At what pressure does KNi2Se2 (I4/mmm) reach a density of states near the Fermi level of 1.05 states/eV per atom, to within 0.01 states/eV per atom? Calculations with r2SCAN in VASP can settle this. The choice is limited to 0, 1.5, 3 and 4.5 GPa, so any answer has to be one of those.

At 0 GPa the result is 1.10 states/eV per atom. Too high on the first try, and that try was already at one end of the range. So the remaining candidates all lie on one side, and the next run uses 3 GPa, giving 1.01 states/eV per atom.

Drawing a straight line through the last two points puts the target near 1.7 GPa. The closest setting I can use is 1.5 GPa, and it gives 1.05 states/eV per atom. The result is within the tolerance around the target, which ends the search after three runs.